The goal: among 15 crystals that contain nickel, find a density of states near the Fermi level of 0.12 states/eV per atom. Within 0.03 states/eV per atom is fine. The density of states near the Fermi level comes from MS2, run in VASP, candidate by candidate. Structures first, then these numbers. The structures were relaxed with r2SCAN. For each candidate we already know the mean atomic mass. Here it is:

| candidate | structure | mean atomic mass (u) |
|---|---|---|
| Ni2IrSi6 | I4/mmm | 53.12 |
| Ni2W | Cmcm | 100.41 |
| Ni2AuSn | F-43m | 108.27 |
| NiRh2 | Immm | 88.17 |
| Nb2NiPt | P2/m | 109.90 |
| Co4NiGe | P-6m2 | 61.18 |
| NiCu4 | R-3m | 62.58 |
| Ni2AuBi | F-43m | 130.83 |
| CoNi2Si6 | Immm | 38.31 |
| Ni3PtSi4 | Pm | 60.44 |
| Ni2PtSi6 | I4/mmm | 53.44 |
| AlNi2Au | F-43m | 85.33 |
| NiIrSiGe | Pmc2_1 | 87.91 |
| LaNi2Sn2 | I4/mmm | 98.74 |
| NiAu3Sn4 | P2/m | 140.56 |

Earlier results for crystals that contain nickel show a pattern. Those with a higher mean atomic mass mostly have a higher density of states near the Fermi level. We use that to pick the next candidate.

Start with Nb2NiPt. It comes out at 0.95 states/eV per atom. Too high. So next we want a lower mean atomic mass. That's CoNi2Si6, at 38.31 u. It gives 0.13 states/eV per atom. This crystal fits. The search ends here.